Searching films with (001) faces for a target electron affinity

Aim of this experiment: find, among 11 films with (001) faces, one with an electron affinity of 1.3 eV (tolerance 0.1 eV). Method: RPBE in GPAW, one candidate after the other. All structures come from a preceding relaxation carried out with PBEsol. The following table gives, for each candidate, the band gap as found in earlier calculations.

| candidate | crystal structure | film | band gap (eV) |
|---|---|---|---|
| LiI(001) | rock salt | 11.8 Å | 4.57 |
| GaN(001) | – | 8 Å, Ga at the surface | 0.49 |
| Ti2SO3(001) | – | 9 Å, S at the surface | 1.94 |
| ZrO2(001) | P4_2/mnm | 9.7 Å | 3.87 |
| HfO2(001) | I4_1/amd | 13.1 Å | 3.66 |
| ZrSO(001) | P2_13 | 11.4 Å | 1.90 |
| GaAlN2(001) | – | 8 Å, Al at the surface | 2.37 |
| GeO2(001) | Pbcn | 4.8 Å | 3.57 |
| GeSnO4(001) | P2_1/c | 4.9 Å | 1.05 |
| Na2S(001) | Pnma | 12.5 Å | 1.97 |
| MgTa2O6(001) | P4_2/mnm | 18.4 Å | 2.77 |

The choice is guided by earlier results for films with (001) faces. In those, crystals with a larger band gap mostly show a smaller electron affinity.

1. We start with GaAlN2(001) and obtain an electron affinity of 2.4 eV.
2. Too high. The next candidate should have a larger band gap, so we take GeO2(001), whose band gap is 3.57 eV. Result: 4.6 eV.
3. The result for GeO2(001) moved away from the target, against the rule of thumb. So the band gap is not all that counts. We continue the search. We are above the target and go to a larger band gap: the calculation for LiI(001), with a band gap of 4.57 eV, yields 1.3 eV.

The search is complete: this is the crystal we were after, found after three runs.